This entry documents a search for the pressure at which InSe (P6_3/mmc) attains a band gap of 0.46 eV (tolerance 0.01 eV), using PBE+D3(BJ) in GPAW. Results exist for the settings 0, 0.5, 1, 1.5 and 2 GPa only. Intermediate settings were not computed.

The first run, at 0 GPa, gives 0.40 eV.

A value that is too low at the outermost setting leaves only one direction open. This was the outcome of the first run, and the search continued with 1 GPa, which gave 0.45 eV. This is within the tolerance, and the search ends here.